For Nb2CN (P4/mmm), we look for the share of Nb replaced by Ta giving a density of 11.570 g/cm³, accepting results within 0.300 g/cm³. The calculations use r2SCAN in the unnamed plane-wave code. Runs are possible at 0, 25, 50, 75 and 100 % and at no other setting.

A first calculation at 25 % returns 9.696 g/cm³. The result falls short of the target. To establish the direction, a further run is made at 75 %, returning 13.110 g/cm³. A linear estimate from the last two results puts the target at roughly 52 %, so the next run is at 50 %. It gives 11.396 g/cm³. This lies within the tolerance, so the search ends.

The following table records each of the runs in turn, from first to last.

```
share replaced (%)  density (g/cm³)
25                            9.696
75                           13.110
50                           11.396
```